# The band gap of crystals that contain beryllium and the search for a specified value

Calculations with PBE, performed in Quantum ESPRESSO for one candidate at a time, are used to find which of 13 crystals that contain beryllium has a band gap of 3.042 eV to within 0.100 eV. The candidates and their mean nearest-neighbour distance, as known from earlier calculations, are given in the table below.

| candidate | mean nearest-neighbour distance (Å) |
|---|---|
| Sc2BeP2Te (P-6m2) | 2.373 |
| LiBeSb (P6_3/mmc) | 2.616 |
| BeHg2Te2Se (I-4m2) | 2.612 |
| Be3InBi2P (P-6m2) | 2.466 |
| BeCdSeS (P3m1) | 2.310 |
| BeBi3PS4 (P-43m) | 2.428 |
| CsBe2BO3F2 (R32) | 1.640 |
| Be3HgS4 (P3m1) | 2.150 |
| Be2AlN2Cl (P-6m2) | 1.890 |
| SrTiBePb2 (P4/nmm) | 2.856 |
| Y2BeAs2Te (P-6m2) | 2.518 |
| BeCdSi2P4 (I-4) | 2.275 |
| Be3Cd4Te6Se (R3m) | 2.585 |

Earlier results for crystals that contain beryllium show that those with a larger mean nearest-neighbour distance mostly have a smaller band gap. This guides the choice of candidates.

1. The first candidate is BeHg2Te2Se, with a calculated band gap of 0.000 eV.
2. This is too low, so a crystal with a smaller mean nearest-neighbour distance is taken next. The choice is Be2AlN2Cl, with a mean nearest-neighbour distance of 1.890 Å, and it gives 0.869 eV.
3. As the result falls short of the target, the next candidate should have a smaller mean nearest-neighbour distance. CsBe2BO3F2, at 1.640 Å, is chosen and yields 5.952 eV.

The screening stops here without a result. Taken together, the computed values and the selection rule indicate a mean nearest-neighbour distance between 1.640 Å and 1.890 Å for the wanted crystal, and none of the candidates still untried lies in that range. The value closest to the target of 3.042 eV was 0.869 eV, obtained for Be2AlN2Cl.